At which biaxial strain in the (001) plane does the volume per atom of Ti5CN4 (I4/m) reach 9.526 Å³, within 0.020 Å³? Calculations with PBEsol in Quantum ESPRESSO 7.5 answer this. The data set covers -0.8, 0, +0.8 and +1.6 % and no other settings.

The first run, at 0 %, gives 9.408 Å³. Because stretching a crystal usually gives it more volume, a value that is too low calls for a move to +1.6 %. The run with +1.6 % gives 9.643 Å³. The last two runs give a linear estimate of about +0.80 %. The next run is at +0.8 %, the nearest available setting. It gives 9.524 Å³. This is within the tolerance. The search ends here.